Find the pressure for which the change in volume per atom of W2Mo2SeS7 (P3m1) is −1.907 %, to within 0.100 %. The change in volume per atom comes from r2SCAN+D3(BJ) calculations in VASP 6.6.1. The available settings are 0.5, 1, 1.5 and 2 GPa. There are no runs at any other setting.

The first run is at 0.5 GPa and gives −1.045 %. We started at one end of the settings and landed too high. So the search continues on the only side left, with 1.5 GPa, giving −2.800 %.

A straight line through the last two runs reaches the target at about 0.99 GPa. The nearest available setting is 1 GPa, which gives −1.973 %. That meets the target of −1.907 % within the tolerance, which ends the search.